Finding the wanted volume per atom among crystals of space group R-3m

The question is which of 15 crystals of space group R-3m has a volume per atom of 27.36 Å³, within 0.50 Å³. I calculate the volume per atom with SevenNet-l3i5 in SevenNet 0.13.0, one candidate at a time.

For each candidate, the mean atomic mass is already known. The table gives it.

| candidate | mean atomic mass (u) |
|---|---|
| Ge5Te2S3 | 71 |
| Mn2CdNi4Si | 61 |
| ZrNb3C4 | 52 |
| NaBiO2 | 66 |
| Ba3Nb2O8 | 56 |
| KTiS2 | 38 |
| TiMn2B6 | 25 |
| Hf2Cr3CN4 | 58 |
| Al4Ni3Cu | 43 |
| La2CCl | 81 |
| Al2Co3Cu3 | 53 |
| InCu2N | 64 |
| InAuTe2 | 142 |
| BP | 21 |
| CoRh | 81 |

Earlier results for crystals of space group R-3m show that those with a higher mean atomic mass mostly have a larger volume per atom, and I use that to guide the choice.

For Ge5Te2S3, the first candidate, the volume per atom comes out at 22.85 Å³.

The result falls short, so a crystal with a higher mean atomic mass comes next. For La2CCl (81 u) I get 23.68 Å³.

The value is too low. Next is InAuTe2, with a higher mean atomic mass of 142 u, and it gives 27.46 Å³.

This meets the target 27.36 Å³ within the tolerance, and the search ends with this crystal.